Target defect formation energy 12.5 eV, tolerance 0.5 eV, among 13 aluminium vacancies. Calculations one candidate at a time, MACE-MPA-0 in MACE.

Maximum shift of a host atom of each candidate, from earlier calculations:

| candidate | crystal structure | defect | max. shift of a host atom (Å) |
|---|---|---|---|
| Al2O3 | C2/m | Al vacancy (4-fold site), cell of 29 atoms | 0.183 |
| AlP | I-4m2 | Al vacancy, −2% biaxial strain in the (001) plane, cell of 31 atoms | 0.158 |
| BaAl4 | Immm | Al vacancy (5-fold site), −3% biaxial strain in the (100) plane, cell of 24 atoms | 0.342 |
| Al2AsP | P-4m2 | Al vacancy, cell of 31 atoms | 0.498 |
| Al6CoNiRu4 | Cmmm | Al vacancy (8-fold site), cell of 35 atoms | 0.107 |
| Al2Ga2SnO8 | C2/m | Al vacancy, cell of 38 atoms | 0.504 |
| CsAlO2 | Fd-3m | Al vacancy, cell of 31 atoms | 0.979 |
| AlPt3 | P4/mbm | Al vacancy, cell of 31 atoms | 0.052 |
| BaAl4PbTe8 | P422 | Al vacancy (site 1 of 2), cell of 27 atoms | 0.419 |
| Ti3Al5 | Pmmm | Al vacancy (site 3 of 4), cell of 31 atoms | 0.072 |
| CeAl2 | cubic Laves | Al vacancy, cell of 23 atoms | 0.035 |
| Al8AsP7 | R3m | Al vacancy (site 4 of 8), cell of 47 atoms | 0.192 |
| InAlN2 | Cm | Al vacancy (site 2 of 3), cell of 35 atoms | 0.382 |

The choice of candidate relies on earlier results for aluminium vacancies, in which a larger maximum shift of a host atom mostly came with a higher defect formation energy.

First run on the Al vacancy in Al2AsP: 3.5 eV.

Being below the target, this result points to a crystal with a larger maximum shift of a host atom. The Al vacancy in CsAlO2, whose maximum shift of a host atom is 0.979 Å, gives 12.2 eV.

The target was 12.5 eV, and this crystal meets it. Search stopped after two runs.